At which strain along [110] under uniaxial stress does the Fermi velocity of Rh (fcc) reach 5.794 ×10⁵ m/s, within 0.008 ×10⁵ m/s? We answer this with r2SCAN-L calculations in VASP. The calculations cover only the settings -1, 0, +1 and +2 %.

The search opens with a run at −1 %. It yields 5.814 ×10⁵ m/s. An extreme setting starts the search, and its result exceeds the target. This leaves candidates on one side only. Among them, +1 % comes next and gives 5.732 ×10⁵ m/s.

With the target enclosed by the runs at −1 % and +1 %, we choose 0 % in between. It yields 5.792 ×10⁵ m/s. This meets the target 5.794 ×10⁵ m/s within the tolerance and ends the search after three runs. The runs, interpolated, give 5.794 ×10⁵ m/s exactly at about −0.09 %.